The task is to bring the density of OsO2 (rutile) to 12.546 g/cm³, within 0.030 g/cm³, by changing the pressure. Each run is an LDA calculation in GPAW 26.7.0. We can only run the calculation at 0, 5, 10 and 15 GPa. No other settings are available.

At 0 GPa, the first run gives 12.172 g/cm³.

From physics we know that pressure raises the density. The current value is too low, so we move to 5 GPa. The result is 12.356 g/cm³.

By a straight line through the last two runs, the target lies near 10.2 GPa. The nearest setting is 10 GPa. It yields 12.531 g/cm³.

The result lies within the tolerance of the target value. We stop.